The aim is to identify, among 12 films with (001) faces that contain platinum, a crystal whose surface energy is 1.959 J/m² within 0.050 J/m². Calculations with MEAM in LAMMPS 22 Jul 2025 are performed on one candidate at a time.

The mean nearest-neighbour distances of the candidates are known from previous calculations and are given below.

\begin{tabular}{lrrr}
\hline
candidate & crystal structure & film & mean nearest-neighbour distance (Å) \\
\hline
Pt(001) & fcc & 15.9 Å & 2.7542 \\
CoPt(001) & P2/m & 6.5 Å & 2.5811 \\
VPt2(001) & Immm & 4.2 Å & 2.6588 \\
Ni2Pt(001) & P2/m & 6.3 Å & 2.5065 \\
PtMo(001) & Pmma & 14.7 Å & 2.7211 \\
TiPt8(001) & I4/mmm & 7.9 Å & 2.7252 \\
Cu4Pt(001) & Immm & 6.6 Å & 2.5009 \\
Cu5Pt(001) & P2/m & 12.5 Å & 2.5474 \\
Cu2Pt(001) & Immm & 11.9 Å & 2.5478 \\
NiPt3(001) & C2/c & 4.4 Å & 2.6376 \\
Pt2Mo(001) & Immm & 12.5 Å & 2.7060 \\
Ni3Pt(001) & C2/c & 5.5 Å & 2.4970 \\
\hline
\end{tabular}

For films with (001) faces that contain platinum, the mean nearest-neighbour distance and the surface energy have been found to rise together in most cases, which informs the selection of the next candidate. The first candidate is Cu2Pt(001), and its surface energy comes out at 1.297 J/m². The value lies below the target. The next candidate is therefore VPt2(001), with a larger mean nearest-neighbour distance of 2.6588 Å, and its calculation yields 2.923 J/m². According to a straight line through the two most recent results, the target corresponds to a mean nearest-neighbour distance of about 2.5930 Å. The candidate closest to this value is CoPt(001), with 2.5811 Å, and it produces 1.976 J/m². With this value the search is complete, as this crystal meets the requirement.